The task is to find, among 12 crystals of space group Cm that contain arsenic, a crystal whose mean nearest-neighbour distance is 2.1206 Å within 0.0200 Å. The calculations use PBE in VASP. They are done one candidate at a time.

Each candidate's mean atomic mass is known in advance, as follows:

| candidate | mean atomic mass (u) |
|---|---|
| B3SbAs2 | 50.7 |
| Ga7InAs3P5 | 61.4 |
| AlGaIn4AsP5 | 65.5 |
| Ga5AsP3N | 53.0 |
| Al2GaIn9As12 | 85.7 |
| AlGa5In2As6N2 | 67.7 |
| AlGa6As5N2 | 60.6 |
| Al2InSbAs2 | 73.4 |
| Ga5InAs6 | 76.1 |
| Al3InB2As6 | 55.6 |
| Al3GaAs3N | 48.7 |
| Al3Ga2As3P2 | 50.7 |

Earlier results on crystals of space group Cm that contain arsenic help here. Where the mean atomic mass is higher, the mean nearest-neighbour distance is mostly larger. The next candidate is chosen on this basis.

1. The search begins with Ga5AsP3N, which gives 2.2377 Å.
2. Too high. The next choice is B3SbAs2, whose mean atomic mass is lower, at 50.7 u. Its result is 2.1113 Å.

This is the crystal we wanted. No further candidates are needed.